We look for a maximum zone-centre phonon frequency without LO shift of 2784 cm⁻¹, within 90 cm⁻¹, among 10 crystals of space group Pmn2_1 that contain oxygen. Each candidate is calculated in turn with r2SCAN in the unnamed code. Earlier calculations give the following values of volume per atom for the candidates.

```
candidate  volume per atom (Å³)
VSnO4                    12.055
AlHO2                     7.051
LuHO2                    10.869
HfGeO4                   10.918
NbVO4                    12.153
Li3TaO4                  11.163
ZnCdO2                   13.728
InHO2                    10.036
GaHO2                     7.881
YHO2                     11.574
```

Earlier results for crystals of space group Pmn2_1 that contain oxygen show that those with a larger volume per atom mostly have a lower maximum zone-centre phonon frequency without LO shift. This guides the choice of the next candidate. The first candidate is InHO2, with a maximum zone-centre phonon frequency without LO shift of 2665 cm⁻¹. The result is too low. We move to a crystal with a smaller volume per atom, GaHO2 (7.881 Å³), which gives 2807 cm⁻¹. That matches the target 2784 cm⁻¹ within the tolerance, and the search ends after two runs.